At what strain along [100] under uniaxial stress does the volume per atom of FeCo4 (C2/m) reach 11.209 Å³, to within 0.008 Å³? In this example we answer that question with PET-OMat-S calculations in UPET 0.3.1. You cannot pick any setting you like, though. A run can be carried out at 0, +1, +2 and +3 % only.

At 0 %, the first run comes out at 11.041 Å³. With the value currently too low, we can use the fact that stretching a crystal usually gives it more volume. This points us to +1 %, which gives 11.098 Å³. A straight line through the last two runs reaches the target at about +2.9 %. The nearest setting available is +3 %, which gives 11.207 Å³. This lies within the tolerance, so the search is finished after three runs.